Step by step: setting the minimum direct gap of Ga4Se3S (single layer) with the biaxial strain in its plane

Our goal is a minimum direct gap of 2.42 eV for Ga4Se3S (single layer), within 0.02 eV, and the setting we can change is the biaxial strain in its plane. We find it by running PBEsol calculations in GPAW. To answer this, we work with a short list of settings: -1, -0.5, 0, +0.5 and +1 %. No other settings can be used for the runs.

Our first calculation is at -1 %, and the result is 2.46 eV. A value that is too high at an extreme setting narrows the search a good deal: only the settings on one side are left. Following this, we move on to 0 %. The calculation gives 2.26 eV. The target lies between the results at -1 % and 0 %, so the next run is at -0.5 %, which lies between them. It gives 2.36 eV. The search ends without a matching setting. The target of 2.42 eV lies between the results for -1 % and -0.5 %, which are neighbouring settings, but neither result is within the tolerance. The closer of the two is -1 %, with 2.46 eV. A straight line between the two results would reach the target at about -0.80 %.